# Searching films that contain tin for a target surface energy

This search goes through 12 films that contain tin looking for a surface energy of 0.35 J/m², within 0.04 J/m². We run SevenNet-l3i5 in SevenNet on one candidate at a time.

Earlier calculations already give the mean nearest-neighbour distance of each candidate, listed below.

```
candidate,crystal structure,film,mean nearest-neighbour distance (Å)
Si3Ge3Sn2C2(11-20),R3m,5.6 Å,2.138
CuAuSn2(001),Pnnm,6.4 Å,2.705
CuAuSn8(010),C222,12.2 Å,2.790
GeSnO4(100),P-42_1m,4.6 Å,1.811
Sn2Te5(100),C2/m,11.7 Å,2.958
Sc2Ni2Sn(100),P4/mbm,10.7 Å,2.578
LaSn3(111),Cu3Au type,11.1 Å,3.201
ZnSnO3(0001),R-3,18.7 Å,2.032
CuAu3Sn4(100),C2/m,5.4 Å,2.682
HfSnO4(010),Pnc2,4.9 Å,1.977
Si2GeSnC2(100),Imm2,4.7 Å,1.995
WSnO4(110),I4_1md,4.8 Å,1.885
```

In earlier results for films that contain tin, those with a larger mean nearest-neighbour distance have tended to show a lower surface energy, and we use that to choose the next candidate.

The first candidate is WSnO4(110), and it gives 0.57 J/m².

Too high. Going to a larger mean nearest-neighbour distance, we tried Si3Ge3Sn2C2(11-20) (2.138 Å) and got 0.41 J/m².

That is too high, so we moved to a crystal with a larger mean nearest-neighbour distance: Sc2Ni2Sn(100), at 2.578 Å. It gives 1.24 J/m².

With Sc2Ni2Sn(100), the value went the wrong way. So the mean nearest-neighbour distance is only part of the picture, and we continue. To bring the value down to the target, we chose a crystal with a larger mean nearest-neighbour distance, namely LaSn3(111) at 3.201 Å. The result is 0.32 J/m².

With that, we have found the crystal we wanted, and no further candidates need checking.